The question here is at which biaxial strain in the (001) plane the volume per atom of Mg2Zn3CdO6 (Pmmm) reaches 10.380 Å³, within 0.020 Å³. I answered it with PBEsol calculations in VASP 6.6.1. The set of possible settings is -1.6, -0.8, 0, +0.8 and +1.6 %, and no others can be run.

A first run is made at 0 %. It gives 10.268 Å³. So far the result is too low. Since stretching a crystal usually gives it more volume, the next setting should be +1.6 %. The run with +1.6 % gives 10.475 Å³. The last two runs define a straight line. This line reaches the target at roughly +0.87 %. The run at the nearest setting, +0.8 %, gives 10.370 Å³. This value is close enough to 10.380 Å³. No further runs are needed.